This search goes through 10 crystals that contain carbon to find one whose bulk modulus is 194.3 GPa, within 8.0 GPa. Candidates are run one at a time with PET-MAD-S 1.6 in UPET. The following table gives the volume per atom for each candidate, as obtained in earlier calculations.

| candidate | structure | volume per atom (Å³) |
|---|---|---|
| Si4SnC5 | R3m | 11.48 |
| Ba2Na2CS | P-6m2 | 25.18 |
| HfTa2C3 | Immm | 11.48 |
| Si2Ge9C5 | Pm | 16.44 |
| VSbC2 | P6_3mc | 13.90 |
| Nb2MoCN2 | P3m1 | 10.82 |
| NaMoC3 | cubic perovskite | 13.45 |
| SnC | P6_3mc | 16.08 |
| VWCN | P3m1 | 9.67 |
| NbW3C2N2 | Pmm2 | 10.53 |

For crystals that contain carbon, earlier results suggest that the bulk modulus is mostly lower when the volume per atom is larger. The choice of candidates follows this trend. We start with Nb2MoCN2, which gives 271.1 GPa. The result is above the target. We move to a crystal with a larger volume per atom, VSbC2 at 13.90 Å³, and obtain 151.9 GPa. The linear estimate from the last two results is a volume per atom of about 12.80 Å³. We take NaMoC3, the nearest candidate left with 13.45 Å³, and obtain 141.2 GPa. Here the rule of thumb fails: the result for NaMoC3 lies further from the target. The volume per atom is only part of the picture, and the search continues. Since the value is too low, we pick Si4SnC5, whose volume per atom is smaller at 11.48 Å³. The calculation gives 195.6 GPa. This crystal therefore meets the target of 194.3 GPa, and the search is complete after four runs.